This search looks for the strain along [100] under uniaxial stress at which VNi2 (Immm) has a Fermi velocity of 3.571 ×10⁵ m/s, within 0.020 ×10⁵ m/s. Each run uses WC in FLEUR MaX-R8.1. Before these calculations, all structures had been relaxed with r2SCAN. Runs are available only at -2, -1, 0, +1 and +2 %.

Starting at -2 %, the calculation gives 3.669 ×10⁵ m/s. The starting setting was the most extreme one available. Its value exceeded the target. Settings on the far side do not exist, so the search moved the other way. With 0 %, the value is 3.470 ×10⁵ m/s. A linear estimate from the last two runs puts the target near -1.0 %. The closest setting is -1 %, which gives 3.576 ×10⁵ m/s. The search finished after three runs. The last result is within the tolerance.